For BaS (rock salt), the question is at which share of S replaced by Se the volume per atom reaches 35.22 Å³, within 0.20 Å³. Calculations with PBEsol in VASP answer it one run at a time. The calculations can only be carried out at a fixed set of settings, namely 0, 25, 50, 75 and 100 %.

Starting at 75 %, the calculation returns 34.31 Å³. This falls short of the target. One result alone cannot tell us the direction to go, so we try 100 % next and get 35.13 Å³. This result is within the tolerance, which brings the search to an end.